# Screening crystals of space group I4mm that contain indium by mean nearest-neighbour distance

Here the task is to find, among 11 crystals of space group I4mm that contain indium, a crystal whose mean nearest-neighbour distance is 2.89 Å, with a tolerance of 0.03 Å. Each candidate is calculated separately with PBEsol, running VASP.

For every candidate the mean atomic mass is known in advance, as the following table shows.

| candidate | mean atomic mass (u) |
|---|---|
| AlGaInSb3 | 96 |
| In2Ni3Ag | 86 |
| YAlInSb3 | 99 |
| In2Ni3Pd | 85 |
| YAlInP3 | 54 |
| YAlInN3 | 45 |
| InCuSn | 99 |
| YAlInAs3 | 76 |
| SrMg2ZnIn | 63 |
| InNiAg | 94 |
| Sc3AlInN5 | 35 |

For crystals of space group I4mm that contain indium, I know from earlier results that the mean nearest-neighbour distance mostly rises with the mean atomic mass. Where I need a larger mean nearest-neighbour distance, I pick a candidate whose mean atomic mass is higher. To begin, I calculate In2Ni3Pd and obtain a mean nearest-neighbour distance of 2.54 Å. The result is too low. The next candidate should have a higher mean atomic mass, so I take YAlInSb3, with 99 u, and obtain 2.87 Å. This is close enough to the target of 2.89 Å, so I stop here with this crystal after two runs.